# Target maximum zone-centre phonon frequency without LO shift in crystals that contain zirconium

Using MACE-MPA-0 in MACE 0.3.16, the maximum zone-centre phonon frequency without LO shift is calculated for candidates from 15 crystals that contain zirconium in turn until one lies within 30 cm⁻¹ of 356 cm⁻¹. The following values of the volume per atom come from earlier calculations on the candidates.

| candidate | volume per atom (Å³) |
|---|---|
| ZrVCN (P4/mmm) | 10.839 |
| BaSrZrSnO6 (P4_2/m) | 14.555 |
| Zr4SO7 (Pmm2) | 13.412 |
| ZrS (WC type) | 17.716 |
| ZrHfN2 (P-6m2) | 11.957 |
| Zr6ZnSb2 (P-62m) | 21.761 |
| Zr3HfS8 (C222) | 23.856 |
| Zr3Al3NiCu2 (P-62m) | 16.430 |
| BaZrO3 (cubic perovskite) | 15.423 |
| LuZr2AlO7 (Imma) | 12.431 |
| Zr2HfVO8 (Amm2) | 11.298 |
| ZrSn2Pb3O9 (P4/mmm) | 14.295 |
| Zr3Ti4VSi8 (Pmm2) | 15.749 |
| YZr2Hf (P3m1) | 24.902 |
| Li2ZrAlBO6 (R3m) | 12.717 |

The candidates are crystals that contain zirconium. For such crystals that contain zirconium, earlier results link a larger volume per atom with a lower maximum zone-centre phonon frequency without LO shift in most cases. The choice relies on this link.

The search starts with YZr2Hf, which gives 123 cm⁻¹. Below target. Next is Zr3HfS8, chosen for its smaller volume per atom (23.856 Å³), with the result 355 cm⁻¹. This crystal meets the target, which ends the search.